**Search over pressure for a target maximum zone-centre phonon frequency without LO shift of Ca2ZnN2 (I4/mmm)**

For Ca2ZnN2 (I4/mmm), the question was at which pressure its maximum zone-centre phonon frequency without LO shift would equal 670 cm⁻¹, within 4 cm⁻¹. It was answered with PET-OMAD-S calculations run in UPET 0.3.1. The calculations could be set up only at the following settings: 0, 4, 8 and 16 GPa.

The first run, at 8 GPa, gave 708 cm⁻¹.
The value exceeded the target, and one run alone gave no direction. A run at 16 GPa followed and gave 744 cm⁻¹.
The straight line through the two latest points met the target at about -0.4 GPa. At 0 GPa, the nearest available setting, the result was 671 cm⁻¹.
Since this lay within the tolerance, the search was complete.